So, for Ga5SbAs2P2 (Cm), we're looking for the biaxial strain in the (001) plane where the volume per atom comes out at 23.507 Å³, within 0.060 Å³. Each run is a MACE-MPA-0 calculation in MACE. Before guessing, remember that the setting can only be -4.5, -3, -1.5 and 0 %, because those are the runs we are able to do.

The first run, at -4.5 %, gives 22.351 Å³. With the value too low, and given that stretching a crystal usually gives it more volume, the next setting to try is -3 %. It gives 22.730 Å³. A linear estimate from the last two runs points to about +0.1 %. Taking the nearest available setting, 0 %, we get 23.517 Å³. That is within the tolerance, so we stop.